**Adjusting the biaxial strain in the (010) plane to obtain a target volume per atom for NiPdSi2 (Pmn2_1)**

The aim was to find the biaxial strain in the (010) plane at which the volume per atom of NiPdSi2 (Pmn2_1) reached 13.281 Å³ within 0.020 Å³. This was determined from PET-OMAD-S calculations in UPET. The grid of settings comprised -3.6, -2.4, -1.2 and 0 % only.

The search began at -3.6 %, where the value was 12.872 Å³. The result was too low. It is known that stretching a crystal usually gives it more volume. The search therefore moved to -1.2 %, and this run gave 13.135 Å³.

The straight line through the previous two runs crossed the target at about +0.1 %. At 0 %, the setting nearest to this, the value was 13.274 Å³. The value was within the tolerance, and the search was complete after three runs.

The following table summarizes every run carried out for this section, in chronological order.

| strain (%) | volume per atom (Å³) |
|---|---|
| -3.6 | 12.872 |
| -1.2 | 13.135 |
| 0 | 13.274 |